Searching crystals of space group P1 for a given band gap

Problem: from 12 crystals of space group P1, find a crystal with a band gap of 3.882 eV (tolerance 0.200 eV). The band gap is computed with LDA in VASP for one candidate at a time. The crystal structures were relaxed beforehand with PBEsol. For all candidates the mean atomic mass is known in advance:

| candidate | mean atomic mass (u) |
|---|---|
| La2YScBe4O10 | 34 |
| Si3GeSeN4O | 31 |
| TiSi2GeN4O2 | 26 |
| Ba2AsPBr2 | 90 |
| YSc2In2N5 | 48 |
| Ge2SnTe2Se | 100 |
| CoCu2Ag2Rh3 | 89 |
| GaIn3Te3Se | 109 |
| ScAlGa2O6 | 31 |
| Ge2PbTe2Se | 114 |
| CoCuAgRh | 83 |
| Li2H6SeSO10 | 15 |

For crystals of space group P1, earlier results suggest that a higher mean atomic mass usually comes with a smaller band gap, so the choice follows that trend.

1. The calculation for CoCu2Ag2Rh3, the first candidate, gives a band gap of 0.000 eV.
2. A candidate with a lower mean atomic mass should bring the value up. The next one is Li2H6SeSO10, whose mean atomic mass is 15 u, and it gives 3.958 eV.

With a result this close to 3.882 eV, this crystal is the one looked for, and the search is complete.